At which biaxial strain in the (100) plane does the mean nearest-neighbour distance of Sn4TeSeS2 (C2/m) come to 2.914 Å, within 0.001 Å? This was determined from PBEsol calculations in GPAW. Only the settings -0.5, 0, +0.5 and +1 % are accessible in the present set of runs.

The first run, at 0 %, gives 2.906 Å. At this stage the result was too low. It is known that stretching a crystal usually moves its atoms apart, so +0.5 % was chosen next, giving 2.914 Å. No further settings were tried, as this value falls within the tolerance. The search thus required two runs.